**Selection of a crystal with a target ionisation energy from films that contain sulfur**

The target is an ionisation energy of 4.60 eV, within 0.06 eV, among 14 films that contain sulfur. The ionisation energy is obtained for one candidate at a time from PBEsol calculations in VASP. The mean nearest-neighbour distance of each candidate is known from earlier calculations and is listed below.

| candidate | crystal structure | film | mean nearest-neighbour distance (Å) |
|---|---|---|---|
| CuInS2(110) | I-42d | 3.9 Å | 2.2873 |
| Ge2TeS(11-20) | R3m | 10.0 Å | 2.5048 |
| MgS(11-20) | wurtzite | 6.0 Å | 2.3874 |
| Na2CdSnS4(001) | I-42m | 9.9 Å | 2.5672 |
| CdBiS2Br(010) | C2/m | 6.0 Å | 2.5942 |
| Li2GePbS4(100) | I-42m | 9.7 Å | 2.3613 |
| AgGaS2(110) | I-42d | 16.0 Å | 2.3134 |
| Na3PTeS3(001) | – | 14 Å, Te at the surface | 2.3958 |
| Mg2SeS(100) | Pmmn | 5.6 Å | 2.5565 |
| MgHg2S3(11-20) | P3m1 | 6.2 Å | 2.4428 |
| NaYbS2(11-20) | R-3m | 7.7 Å | 2.6099 |
| SnS(010) | Pnma | 10.0 Å | 2.5449 |
| BiSbTe2S(010) | Cm | 6.3 Å | 2.7281 |
| Cd3Se2S(11-20) | P-3m1 | 7.9 Å | 2.5682 |

Among films that contain sulfur, a larger mean nearest-neighbour distance has mostly gone with a lower ionisation energy in earlier results, and the search makes use of this.

The search begins with MgS(11-20), which gives 6.22 eV. This is too high, so a crystal with a larger mean nearest-neighbour distance is taken next: NaYbS2(11-20), whose mean nearest-neighbour distance is 2.6099 Å. It gives 5.11 eV. A straight line through the last two results puts the target at a mean nearest-neighbour distance of about 2.7121 Å. Of those left, BiSbTe2S(010) comes nearest (2.7281 Å), and it gives 4.64 eV. Having reached the target after three runs, the search ends with this crystal.